Sought: the biaxial strain in the (010) plane that gives CsRbBi2F8 (P2/m) an in-plane stress of -0.380 GPa ± 0.070 GPa. Method: PBEsol. Program: the unnamed code. Calculations are available only at -1, -0.5, +0.5 and +1 %.

Starting at +0.5 %, the value obtained is 0.356 GPa.

The result is too high. The next setting, -0.5 %, was taken on the side indicated by the fact that more stretching needs more tensile stress. It gave -0.361 GPa.

This meets the target within the tolerance. No further runs were made.